Using PBE in SIESTA, the band gap of ScAl2InO6 (R3) is calculated at several values of the biaxial strain in the (0001) plane until it comes to 3.760 eV, within 0.010 eV. All structures used here come from an earlier relaxation with PBEsol. Possible runs are restricted to the settings -3, -2, -1 and 0 %.

Run 1 is at 0 %. It gives 3.537 eV.

First run: extreme setting, value too low. Only the settings on one side remain, so -2 % comes next. Result: 3.766 eV.

With this, the target 3.760 eV is met within the tolerance. The search is complete.

An interpolation of the runs gives about -1.95 % for exactly 3.760 eV.